### Setting the longitudinal speed of sound of Pt (fcc) through the share of Pt replaced by Pd

The question here is at which share of Pt replaced by Pd the longitudinal speed of sound of Pt (fcc) reaches 4.508 km/s, within 0.030 km/s. I answered it with PET-OMAD-S calculations in UPET. I should say that runs are possible at 0, 25, 50, 75 and 100 % and at nothing in between.

The first run, at 75 %, gave 4.441 km/s.

That is too low, and from one run alone it isn't clear which way to go, so the second run was at 100 %. It gave 4.526 km/s.

That meets the target within the tolerance, so there was no need to go further. In all, the search used two runs.